### In search of the right thickness of a film with (010) faces: the band gap of SrW2O6 (C2/m)

For SrW2O6 (C2/m), I searched for the thickness of a film with (010) faces that sets its band gap to 3.0 eV, within 0.1 eV, using r2SCAN+rVV10 in the unnamed plane-wave code. Only the following settings could be computed: 4.4, 8.8, 13.2 and 17.6 Å.

My first run, at 13.2 Å, gives 1.7 eV.

The value is below the target. With only one point I cannot yet tell the direction, so my second run is at 4.4 Å, giving 3.0 eV. This falls within the tolerance, and I stopped there.